Calculations with LDA in SIESTA 5.4.2 are made for one candidate after another, to find which of 10 films with (11-20) faces has an electron affinity of 3.66 eV within 0.10 eV. Before these calculations, the structures were relaxed with PBE, which is not the method used here.

Values of band gap from prior calculations are available for all candidates:

| candidate | crystal structure | film | band gap (eV) |
|---|---|---|---|
| Sr2H3I(11-20) | P-3m1 | 6.4 Å | 2.5 |
| ScAlN2(11-20) | P3m1 | 5.0 Å | 1.7 |
| LiNbS3(11-20) | R3c | 9.5 Å | 1.1 |
| LiTaO3(11-20) | R3c | 10.4 Å | 3.3 |
| ZnGeN2(11-20) | R3m | 8.1 Å | 0.4 |
| Ga2SbAs(11-20) | R3m | 8.5 Å | 0.8 |
| SiGe2Sn(11-20) | R3m | 6.3 Å, H-capped | 1.2 |
| SiGe(11-20) | R-3m | 4.0 Å, H-capped | 2.0 |
| In3As2P(11-20) | P3m1 | 6.5 Å | 0.6 |
| AlGa2As3(11-20) | P3m1 | 6.1 Å | 0.3 |

Previous calculations on films with (11-20) faces show a tendency for the electron affinity to be smaller when the band gap is larger, and this informs the selection. The calculation for Ga2SbAs(11-20), the first candidate, gives an electron affinity of 4.09 eV. This is too high, so a crystal with a larger band gap is taken next: LiNbS3(11-20), whose band gap is 1.1 eV. It gives 5.37 eV. Contrary to expectation, the result for LiNbS3(11-20) moved away from the target. This shows that the band gap alone is not decisive. The search proceeds. As the value is above the target, Sr2H3I(11-20) is tried next, having a larger band gap (2.5 eV). It yields 1.25 eV. Drawing a straight line through the two latest results gives a band gap of about 1.7 eV. ScAlN2(11-20), with 1.7 eV, is closest among those left and yields 2.65 eV. A straight line through the last two results puts the target at a band gap of about 1.1 eV. Of the candidates left, SiGe2Sn(11-20) comes nearest (1.2 eV), and it gives 3.65 eV. This lies within the tolerance of the target, and the crystal is the one looked for. The search ends after five runs.